Which of the crystals with the zinc-blende structure has the cohesive energy we are after

To find which of 10 crystals with the zinc-blende structure reaches a cohesive energy of 1.301 eV/atom (within 0.070 eV/atom), I calculated candidates one after the other using Hartree-Fock in VASP. Before these calculations, I relaxed the structures with AFQMC.

Here are the known values of the mean atomic mass for all the candidates.

```
candidate  mean atomic mass (u)
BP                        20.89
CdS                       72.23
GeC                       42.32
CdSe                      95.69
SnC                       65.36
AlAs                      50.95
CdTe                     120.00
MgSe                      51.64
AlN                       20.49
SiGe                      50.36
```

For crystals with the zinc-blende structure, previous results suggest that the mean atomic mass and the cohesive energy mostly move in opposite directions. Candidates with a higher mean atomic mass should therefore have a lower cohesive energy, and I chose on that basis.

First up was SnC, with a result of 2.664 eV/atom. Since the result was too high, I moved to a crystal with a higher mean atomic mass, CdSe (95.69 u), and got 1.557 eV/atom. Too high, so I picked CdTe, whose mean atomic mass of 120.00 u is higher. Its result was 1.292 eV/atom. That matches the target of 1.301 eV/atom, so the search among the crystals ended here after three runs.